# Setting the lattice parameter c of ZrHf2O6 (P-3m1) by adjusting the pressure

This page records a search for the pressure at which the lattice parameter c of ZrHf2O6 (P-3m1) comes to 8.6915 Å, with a tolerance of 0.0050 Å. All runs use PBEsol in the unnamed plane-wave code. We can run calculations at 0, 2.5, 5 and 10 GPa and at no other settings.

Starting at 0 GPa, the result is 8.7485 Å. The current value is too high. It is known that pressure usually shortens the lattice parameters, so 5 GPa is the sensible next step. The run at 5 GPa gives 8.6948 Å. That is within the tolerance, and the search is complete.